From a pool of 8 films with (110) faces, one candidate at a time is calculated with HSE06 in VASP 6.6.1, with the goal of finding an electron affinity of 3.8 eV to within 0.1 eV. The crystal structures had previously been relaxed with PBEsol. For each candidate, the band gap is already available from earlier calculations and is reported below.

```
candidate     crystal structure             film  band gap (eV)
SiGe(110)           zinc blende  3.9 Å, H-capped           2.92
Pb4Se3S(110)             P4/mmm           15.1 Å           1.16
BaTe(110)             rock salt            4.9 Å           3.11
ZnSnAs2(110)              I-42d            8.3 Å           1.02
AlCuTe2(110)              I-42d            4.2 Å           2.51
ScPdSb(110)        half-Heusler            4.4 Å           0.87
CsI(110)              CsCl type            6.4 Å           4.41
SrO(110)              rock salt            7.2 Å           2.83
```

For films with (110) faces, earlier data suggest that the electron affinity is mostly smaller where the band gap is larger, which is used to direct the search.

SiGe(110) is calculated first and gives 2.5 eV. With the value too low, a smaller band gap is sought, and ZnSnAs2(110) (1.02 eV) is selected. It returns 4.2 eV. Joining the two most recent results with a straight line indicates a band gap of roughly 1.47 eV. Pb4Se3S(110), at 1.16 eV, is the closest remaining choice and returns 3.5 eV. On the basis of the results obtained and the rule guiding the search, the sought crystal is expected to have a band gap between 1.02 eV and 1.16 eV. None of the remaining untested candidates falls within this interval, and the search therefore ends without a match after three runs. The closest result was obtained for Pb4Se3S(110), at 3.5 eV.